Selection from crystals that contain beryllium on the basis of band gap

We require a crystal, from 13 crystals that contain beryllium, whose band gap is 1.88 eV (tolerance 0.20 eV). Each candidate is calculated in turn with VASP at the r2SCAN+rVV10 level. The crystal structures were relaxed beforehand with r2SCAN. The following table gives the known mean atomic mass for every candidate.

| candidate | mean atomic mass (u) |
|---|---|
| MgBeHgS3 (P3m1) | 55.01 |
| BeSiN2 (Pna2_1) | 16.28 |
| BeReN2 (P6_3/mmc) | 55.81 |
| BeCu2S2 (I4/mmm) | 40.04 |
| BeSiN2 (Pmn2_1) | 16.28 |
| BeF2 (P3_121) | 15.67 |
| HfBe2 (P6/mmm) | 65.50 |
| BeSiN2 (Pca2_1) | 16.28 |
| BeSnAs2 (I-42d) | 69.39 |
| ZnBeSe2 (Pmc2_1) | 58.08 |
| BeSiN2 (P3m1) | 16.28 |
| BeGeAs2 (I-42d) | 57.87 |
| ZnBeS2 (Pmc2_1) | 34.63 |

For crystals that contain beryllium, previous results indicate that the band gap is mostly smaller where the mean atomic mass is higher. The choice of the next candidate follows this trend. The first candidate is BeCu2S2, with a band gap of 0.00 eV. Next comes BeSiN2 (Pna2_1), chosen for its lower mean atomic mass of 16.28 u because the last result was too low, and it yields 5.76 eV. The straight line through the two latest results meets the target at a mean atomic mass of about 32.28 u. Among the remaining crystals ZnBeS2, with 34.63 u, is closest, and its result is 3.68 eV. Outcome: no match found. The guiding rule, taken together with the results so far, places the mean atomic mass of the required crystal between 34.63 u and 40.04 u. No untried candidate lies in that interval. Closest result recorded: ZnBeS2, with 3.68 eV.